## Adjusting the biaxial strain in the (001) plane to reach a set volume per atom in Fe2Ni5Pd4Pt (Pm)

At which biaxial strain in the (001) plane does the volume per atom of Fe2Ni5Pd4Pt (Pm) come to 13.409 Å³, within 0.020 Å³? This was determined from MACE-MPA-0 calculations performed in MACE 0.3.16. Runs are available at 0, +0.75, +1.5 and +2.25 % and at no other settings.

We began at +0.75 %, which yielded 13.294 Å³.

The current result was too low, and given that stretching a crystal usually gives it more volume, the appropriate next setting was +2.25 %. This run returned 13.528 Å³.

A linear estimate based on the last two runs places the target near +1.49 %. We therefore calculated at +1.5 %, the closest available setting, and obtained 13.408 Å³.

The result is within the tolerance, and no further runs were needed. In total the search took three runs.

For reference, the runs described above are summarised below in chronological order.

| strain (%) | volume per atom (Å³) |
|---|---|
| 0.75 | 13.294 |
| 2.25 | 13.528 |
| 1.5 | 13.408 |